The question here is which biaxial strain in the (0001) plane brings the volume per atom of Zr3SeS5 (R3) to 23.965 Å³, with a tolerance of 0.040 Å³. The runs were done with rVV10 in the unnamed code. Keep in mind that runs can be done only at -1, -0.5, 0, +0.5 and +1 %.

The first run, at 0 %, gives 23.634 Å³.

The current result is too low. We know that stretching a crystal usually gives it more volume, so we move to +0.5 %, and the value there is 23.808 Å³.

A straight line through the last two runs reaches the target at about +0.95 %. The nearest available setting is +1 %, which gives 23.980 Å³.

This result is close enough to 23.965 Å³, so we stop here.